Which of 13 films that contain oxygen has an ionisation energy of 4.1 eV, within 0.1 eV? The ionisation energy is calculated for one candidate at a time, with LDA in the unnamed code. The band gap of each candidate is known from earlier calculations. The table below lists them.

| candidate | crystal structure | film | band gap (eV) |
|---|---|---|---|
| CeO2(100) | I4_1/amd | 6.4 Å | 1.677 |
| BaBiClO2(100) | Cmcm | 5.8 Å | 2.498 |
| Bi2SeO2(100) | I4/mmm | 3.9 Å | 1.480 |
| CaMoO4(001) | I4_1/a | 11.1 Å | 3.294 |
| ZrSi3O8(100) | Cmmm | 8.9 Å | 1.952 |
| YBiTeO2(100) | I4mm | 7.8 Å | 1.219 |
| LaYO3(11-20) | P-3m1 | 5.6 Å | 2.376 |
| NaNbO3(11-20) | R3c | 10.8 Å | 2.633 |
| MgV2O6(110) | C2/m | 6.4 Å | 2.641 |
| Ag2O(111) | Pn-3m | 8.0 Å | 0.624 |
| Sr2HfSnO6(100) | I4/m | 5.6 Å | 3.005 |
| SiGeN2O(100) | P2_1 | 19.1 Å | 3.170 |
| ScInCdO4(11-20) | R3m | 5.1 Å | 1.432 |

Earlier results for films that contain oxygen show a trend. Those with a larger band gap mostly have a higher ionisation energy. This guides the choice of the next candidate.

The first candidate is SiGeN2O(100). Its ionisation energy comes out as 7.0 eV.

The value is too high, so the search moves to a smaller band gap. YBiTeO2(100) has 1.219 eV, and its result is 4.1 eV.

The target was 4.1 eV. This crystal meets it. No further candidates are needed.